NaYbS2 (R-3m): adjusting strain along [0001] under uniaxial stress to reach a chosen density

This section searches for the strain along [0001] under uniaxial stress that brings the density of NaYbS2 (R-3m) to 4.874 g/cm³, within 0.007 g/cm³. All runs use LAK in VASP 6.6.1. Only the settings -2, -1, 0, +1 and +2 % are open to us for calculations.

We start at 0 % and obtain 4.913 g/cm³. The current value is too high, and stretching a crystal usually lowers its density. The next setting is therefore +2 %. It returns 4.854 g/cm³.

Drawing a straight line through the last two results, we place the target at about +1.3 %. At +1 %, the nearest setting we can use, the result is 4.889 g/cm³. Settings +1 % and +2 % sit next to each other, and their results enclose 4.874 g/cm³. Neither one is close enough, so the search ends without a match. The nearest result comes from +1 % (4.889 g/cm³). Interpolating linearly between them gives about +1.4 %.